Which strain along [001] under uniaxial stress gives ScTaSi2O8 (I-4m2) the wanted density

I looked for the strain along [001] under uniaxial stress at which the density of ScTaSi2O8 (I-4m2) comes to 5.396 g/cm³, within 0.004 g/cm³, using PBE in CP2K. The setup allows runs at -2, -1, 0, +1 and +2 % and at no other settings.

Starting at +1 % gives 5.354 g/cm³.
The value so far is too low. Since stretching a crystal usually lowers its density, the next run was -1 %, which gave 5.394 g/cm³.
That is within the tolerance of the target, so the search ends here.